Selecting from crystals that contain silicon by bulk modulus

The task was to identify, among 13 crystals that contain silicon, a crystal with a bulk modulus of 115 GPa ± 6 GPa. I calculated candidates one by one using MACE-MPA-0 in MACE.

The volume per atom of each candidate is known from earlier calculations and is listed below.

| candidate | volume per atom (Å³) |
|---|---|
| HfSiGe2Sn4O16 (Fmmm) | 11.3 |
| PtIrSiGe (Pmn2_1) | 15.5 |
| TiPtSiGe (Pmn2_1) | 16.2 |
| TaMo2Si5Ge (Cm) | 14.1 |
| ZrHfTi2Si8 (Cm) | 15.4 |
| PtSi (zinc blende) | 19.7 |
| Si9Pb (I-4m2) | 22.2 |
| Ni8Si7Ge (Pm) | 12.3 |
| TiSiPb2O6 (Fm-3m) | 11.6 |
| Si5Ge3 (Pm) | 21.4 |
| WMo2Si5Ge (Cm) | 13.8 |
| Ti5Pd3Si8 (Pm) | 14.7 |
| Zn2SiSnO6 (R-3) | 10.7 |

For crystals that contain silicon, earlier results show that a larger volume per atom mostly goes with a lower bulk modulus, and I choose the next candidate on that basis.

I began with Ti5Pd3Si8, whose bulk modulus I calculated as 127 GPa.

Since the value exceeds the target, I took ZrHfTi2Si8, whose volume per atom is larger at 15.4 Å³. The result was 145 GPa.

The result for ZrHfTi2Si8 moved away from the target, against the rule of thumb, so volume per atom alone does not settle the matter. I continued the search. To bring the value down, I picked TiPtSiGe, with a larger volume per atom (16.2 Å³), and got 135 GPa.

To bring the value down, I picked PtSi, with a larger volume per atom (19.7 Å³), and got 117 GPa.

This is the crystal the search was meant to find, and no further candidates need checking.